### Finding the pressure at which Co3IrSi3Ge (R3) has the desired density

This search concerns Co3IrSi3Ge (R3): which pressure brings its density to 9.38 g/cm³, within 0.01 g/cm³? Each run is a calculation with SevenNet-l3i5 in SevenNet 0.13.0. Only the settings 0, 1.5, 3, 4.5 and 6 GPa are available for runs.

The search begins at 0 GPa, with a result of 9.10 g/cm³.

As pressure raises the density, and the present result is too low, the setting 1.5 GPa lies on the appropriate side. Its run gives 9.18 g/cm³.

The last step went the right way but not far enough, so the next run is at 4.5 GPa. It gives 9.32 g/cm³.

A linear estimate through the two latest runs gives about 5.8 GPa. The run at the nearest setting, 6 GPa, yields 9.38 g/cm³.

The result lies within the tolerance of the target value, so the search is complete after four runs.